### Worked example: choosing from crystals of space group I-4m2 by effective hole mass

Among 14 crystals of space group I-4m2, which one has an effective hole mass equal to 2.636 mₑ, to within 0.100 mₑ? We answer this by calculating the effective hole mass of candidates in turn, using PBE in CP2K 2026.2. We begin with the minimum direct gap of each candidate, known from previous calculations and set out below.

| candidate | minimum direct gap (eV) |
|---|---|
| Al5SbAs2P2 | 1.1 |
| AlIn2P3 | 1.1 |
| AlGa4P5 | 1.6 |
| AlB2AsP2 | 0.7 |
| Al2InSbP2 | 0.8 |
| Mg3Te2S | 1.9 |
| Hf2SiGeO8 | 4.6 |
| SiGeO4 | 3.5 |
| Zn5Se3S2 | 1.3 |
| SnSiO4 | 2.2 |
| Al2GaSb2As | 0.3 |
| TiSnS4 | 0.4 |
| MgHg2S3 | 0.4 |
| TiSi2SnO8 | 2.5 |

In earlier results for crystals of space group I-4m2, those with a larger minimum direct gap have mostly had a larger effective hole mass, so we choose candidates with this in mind. Take AlGa4P5 first. Its calculated effective hole mass is 0.223 mₑ. Too low, so a larger minimum direct gap is wanted. We take Hf2SiGeO8 (4.6 eV), which yields 2.579 mₑ. That matches the target of 2.636 mₑ, so this crystal is the one sought.